# Searching crystals of space group C2/m for a target effective hole mass

The question is which of 12 crystals of space group C2/m has an effective hole mass of 1.31 mₑ, within 0.04 mₑ. I calculated candidates one at a time using PBEsol in FLEUR. Earlier calculations already give the minimum direct gap for all candidates. Here they are:

| candidate | minimum direct gap (eV) |
|---|---|
| Li3Al2GaO6 | 5.41 |
| YSc4InN6 | 1.44 |
| Zr2HfTiO8 | 2.51 |
| Sc3GaN4 | 1.25 |
| Pb5Te4S | 0.54 |
| ScBiN2 | 0.79 |
| Cs3I2Br | 3.90 |
| Sc3BiN4 | 1.30 |
| Y2ScInN4 | 1.37 |
| Si3GeO8 | 3.85 |
| Sc3InN4 | 1.39 |
| ScGaIn4N6 | 0.48 |

For crystals of space group C2/m, earlier results point to a pattern: a larger minimum direct gap usually comes with a larger effective hole mass. That is what I went by here.

I began with Pb5Te4S and got 0.11 mₑ. Below the target, so I went to a larger minimum direct gap. Si3GeO8 (3.85 eV) gives 1.32 mₑ. That matches the target of 1.31 mₑ within the tolerance, so this crystal is the one, found after two runs.